### WMoTe4 (Pm): adjusting biaxial strain in the (001) plane to reach a given mean nearest-neighbour distance

At what biaxial strain in the (001) plane does the mean nearest-neighbour distance of WMoTe4 (Pm) reach 2.732 Å, within 0.001 Å? We answer this with PBE+D3(BJ) calculations in GPAW. The settings open to us are limited to 0, +1, +2 and +3 %.

The run at 0 % comes out at 2.730 Å.

So far the result is too low, and stretching a crystal usually moves its atoms apart. That points to +1 %, which gives 2.732 Å.

That meets the tolerance, and the search finishes after two runs.